We ask at which biaxial strain in the (11-20) plane the in-plane stress of GaInN2 (P3m1) reaches 4.61 GPa, within 0.80 GPa, and answer this with PET-OMAD-S calculations in UPET. Calculations are available only at the following settings: -3, -1.5, +1.5 and +3 %.

The first run, at -1.5 %, gives -4.16 GPa. The current value is too low, and the physics offers a clear guide here: more stretching needs more tensile stress. Following this, the search turns to +3 %, where the value is 8.22 GPa.

A straight line through the last two runs reaches the target at about +1.7 %. The nearest available setting is +1.5 %, which gives 4.17 GPa. With the result now inside the tolerance, the search ends. It required three runs in all.

Taken together, the runs described above are shown in the table that follows, in the order they were completed.

```
strain (%)  in-plane stress (GPa)
-1.5                        -4.16
3                            8.22
1.5                          4.17
```